Adjusting biaxial strain in the (001) plane to reach a target maximum zone-centre phonon frequency without LO shift in YSc2In2N5 (Immm)

A series of PBE calculations in the unnamed plane-wave code was undertaken to establish the biaxial strain in the (001) plane at which the maximum zone-centre phonon frequency without LO shift of YSc2In2N5 (Immm) lies within 0.7 cm⁻¹ of 576.1 cm⁻¹. Only the settings -0.8, 0, +0.8 and +1.6 % are open to calculation in the present work.

The initial run was made at 0 % and produced 571.8 cm⁻¹. The result lies below the target. Since one run alone does not indicate the direction of change, a further calculation was performed at +1.6 %. It gave 561.8 cm⁻¹. A linear estimate from the last two results places the target at about -0.69 %. The run was made at -0.8 %, the closest setting available, and yielded 576.3 cm⁻¹. The result is within the tolerance, so no further runs are required.